Locating a desired minimum direct gap among crystals that contain tin

The question here is which of 11 crystals that contain tin has a minimum direct gap of 3.058 eV, within 0.100 eV. I calculated the minimum direct gap for one candidate at a time with revPBE in GPAW. The crystal structures were relaxed beforehand with a different method, PBE.

For all candidates the mean atomic mass is known beforehand, as shown here.

| candidate | structure | mean atomic mass (u) |
|---|---|---|
| SrZrHfSnO6 | R3m | 57.20 |
| Ba3HfSn2O9 | Cmmm | 64.79 |
| Cd2SnO4 | spinel | 58.22 |
| Cs2SnPbI6 | P4/mmm | 135.31 |
| K2SnCl6 | P4/mnc | 45.51 |
| SnS | Pnma | 75.38 |
| Cd2SnO4 | Imma | 58.22 |
| K2SnBr6 | P4/mnc | 75.15 |
| Ca3Ti2SnO9 | Cm | 31.91 |
| K2SnI6 | P4/mnc | 106.48 |
| Sr2TiSnO6 | Pmm2 | 43.78 |

The choice was guided by earlier results for crystals that contain tin, in which a higher mean atomic mass mostly came with a smaller minimum direct gap.

A first calculation for SnS gave 1.108 eV.

The value was too low. Sr2TiSnO6 has a lower mean atomic mass (43.78 u) and gave 3.031 eV.

This crystal is the one that was sought, and the search ended after two runs.